# Selecting among films with (11-20) faces by surface energy

The question to be answered is which of 11 films with (11-20) faces has a surface energy of 0.6 J/m², within 0.1 J/m². The surface energy is calculated for one candidate at a time with LDA in Quantum ESPRESSO. Earlier calculations give the mean nearest-neighbour distance of the candidates, which is tabulated below.

| candidate | crystal structure | film | mean nearest-neighbour distance (Å) |
|---|---|---|---|
| AgAu2Sn(11-20) | P-6m2 | 6.2 Å | 2.708 |
| MgHgSe2(11-20) | P3m1 | 8.5 Å | 2.527 |
| Hg3TeS2(11-20) | P3m1 | 6.4 Å | 2.520 |
| Sr2CaF6(11-20) | P-3m1 | 7.9 Å | 2.312 |
| KScO2(11-20) | R-3m | 4.8 Å | 2.174 |
| Ti2CN(11-20) | R-3m | 4.5 Å | 2.052 |
| Cd5Te4S(11-20) | R3m | 8.9 Å | 2.657 |
| CdHgSeS(11-20) | P3m1 | 6.3 Å | 2.492 |
| HfTaN2(11-20) | P-6m2 | 4.5 Å | 2.027 |
| ZnCdO2(11-20) | R3m | 6.6 Å | 1.932 |
| MgZn3CdS5(11-20) | R3m | 7.7 Å | 2.280 |

Earlier results for films with (11-20) faces show a tendency for a larger mean nearest-neighbour distance to go with a lower surface energy, and this tendency guides the search. The search is begun with Cd5Te4S(11-20), for which 0.3 J/m² is obtained. A value below the target calls for a crystal with a smaller mean nearest-neighbour distance. The choice falls on MgHgSe2(11-20) (2.527 Å), which yields 0.4 J/m². A straight line through the last two results puts the target at a mean nearest-neighbour distance of about 2.267 Å. Of the remaining candidates, MgZn3CdS5(11-20) comes nearest (2.280 Å), and it gives 0.6 J/m². This crystal meets the target within the tolerance, and no further candidates are examined after three runs.